For V2InAgO6 (P4/mmm) we seek the pressure that brings its volume per atom to 10.28 Å³, allowing a tolerance of 0.03 Å³. The calculations are run with PBEsol in VASP 6.6.1. The settings at which a run can be made are 0, 4, 8 and 16 GPa, and none besides.

At 0 GPa the calculation gives 10.67 Å³. Our value is too high at this stage. Since pressure lowers the volume per atom, the next setting to try is 4 GPa, and it gives 10.47 Å³.

From a linear estimate, about 7.8 GPa should hit the target. The closest available setting is 8 GPa, and its result is 10.29 Å³. This lies within the tolerance, so we are finished after three runs.